The aim is to find the biaxial strain in its plane at which MnCdCl4 (single layer) has an electron affinity of 4.37 eV, to within 0.01 eV. The runs use PBEsol in Quantum ESPRESSO 7.5. The choice is limited to 0, +1.2, +2.4 and +3.6 %. Settings in between can't be run.

The search begins at +1.2 %, with a result of 4.41 eV.

That is too high. One run alone does not tell which way to go, so the next is at 0 %. It gives 4.37 eV. Good enough. The search is finished.